Among 12 films that contain chlorine, we look for one whose minimum direct gap comes to 1.20 eV, with a tolerance of 0.20 eV. We compute the minimum direct gap candidate by candidate, using PBEsol in GPAW.

Earlier calculations supply the mean nearest-neighbour distance for all candidates, and I list them here.

| candidate | crystal structure | film | mean nearest-neighbour distance (Å) |
|---|---|---|---|
| CdBiS2Cl(001) | Pnma | 12.5 Å | 2.555 |
| TlBiCl4(010) | Cmmm | 10.1 Å | 2.771 |
| SrCl2(111) | fluorite | 4.0 Å | 3.020 |
| Cd2PCl(11-20) | R3m | 4.3 Å | 2.450 |
| Li4PCl(11-20) | R-3m | 8.4 Å | 2.392 |
| Si4Cl(0001) | – | 13 Å, H-capped, Cl at the surface | 2.236 |
| Cs2TeCl6(111) | Fm-3m | 18.1 Å | 2.781 |
| RbCl(001) | rock salt | 19.6 Å | 3.254 |
| PbClF(100) | P4/nmm | 4.1 Å | 2.464 |
| BaSrCl4(101) | P4/mmm | 16.3 Å | 3.024 |
| Na2AgCl3(001) | – | 8 Å, Na at the surface | 2.716 |
| CsICl2(10-10) | R-3m | 3.6 Å | 2.732 |

For films that contain chlorine, earlier results link a larger mean nearest-neighbour distance to a larger minimum direct gap in most cases, and this guides the choice.

We start with Na2AgCl3(001), whose minimum direct gap comes out at 3.47 eV.

Since the last value is too high, the next candidate is Si4Cl(0001), with a smaller mean nearest-neighbour distance of 2.236 Å. We obtain 1.12 eV.

That is close enough to 1.20 eV, and the search ends with this crystal.